## Finding the pressure that gives ZnS (wurtzite) the volume per atom I want

Which pressure brings the volume per atom of ZnS (wurtzite) to 18.12 Å³, within 0.10 Å³, can be answered with PBE+rVV10L+U calculations in VASP, and that is what was done here. Only 0, 4, 8 and 16 GPa are available as settings for the runs.

Starting at 0 GPa, the calculation yields 19.08 Å³.

Because pressure lowers the volume per atom, a result that is too high points toward 8 GPa. Running that setting gives 17.43 Å³.

A linear estimate from the last two results points to roughly 4.7 GPa. Running at 4 GPa, the nearest setting to that, gives 18.16 Å³.

The result is within the tolerance, which ends the search after three runs.

For reference, here are all the runs described above, in the order I made them:

```
pressure (GPa)  volume per atom (Å³)
0                              19.08
8                              17.43
4                              18.16
```